## A target density of states near the Fermi level among crystals that contain tungsten

We search 14 crystals that contain tungsten for a density of states near the Fermi level of 0.472 states/eV per atom, within 0.010 states/eV per atom, calculating one candidate after another with optB88-vdW in VASP. Before these calculations, the structures had been relaxed with PBE+D3(BJ).

For all candidates the mean atomic mass is known in advance:

| candidate | mean atomic mass (u) |
|---|---|
| TaWTeS3 (P3m1) | 98 |
| VWSeS3 (P3m1) | 68 |
| WAsBr (P-6m2) | 113 |
| TaWAs2Cl2 (P-6m2) | 98 |
| ReWSe2S2 (P-6m2) | 99 |
| PtWS4 (P2/m) | 85 |
| WPI (P-6m2) | 114 |
| NbWSeS3 (P3m1) | 75 |
| ReWSeS3 (P3m1) | 91 |
| ReWSe2S2 (P3m1) | 99 |
| NbWS4 (Pm) | 67 |
| NbWTe2S2 (P3m1) | 99 |
| NbWSe2S2 (P-6m2) | 83 |
| NbWTeSe3 (P3m1) | 107 |

Earlier results for crystals that contain tungsten show that those with a higher mean atomic mass mostly have a higher density of states near the Fermi level. We use this to choose the next candidate.

For TaWAs2Cl2, the first candidate, the density of states near the Fermi level is 0.548 states/eV per atom.

Since that is too high, we choose ReWSeS3, with a lower mean atomic mass of 91 u, and obtain 0.485 states/eV per atom.

The linear estimate from the last two results is a mean atomic mass of about 90 u. Of those left, PtWS4 is nearest at 85 u: 0.469 states/eV per atom.

So this crystal is the one we were looking for.